Finding the share of Sb replaced by Bi that gives GaSb (zinc blende) a chosen mean nearest-neighbour distance

What share of Sb replaced by Bi brings the mean nearest-neighbour distance of GaSb (zinc blende) to 2.70 Å? We accept anything within 0.01 Å and find it with optB88-vdW calculations in CP2K. Keep in mind that runs are possible only at 0, 25, 50, 75 and 100 %, and at no other setting.

Starting at 75 %, we get 2.76 Å. The value is above the target, and one point doesn't show us the direction. A second run at 25 % gives 2.72 Å. That step went the right way but not far enough, so we go on to 0 %. It gives 2.70 Å. That falls within the tolerance, so we are done.